This section locates, by r2SCAN calculations in VASP, the strain along [110] under uniaxial stress for which the transverse strain of NaBr (rock salt) equals −0.3 % within 0.1 %. Calculations are available only at -2, -1, +1 and +2 %.

The first run, at −2 %, gives 0.5 %. It is known that a crystal that is stretched in one direction usually shrinks across it. As the result was too high, the search moved to +1 % and obtained −0.3 %. This value falls within the tolerance, and no further runs are needed.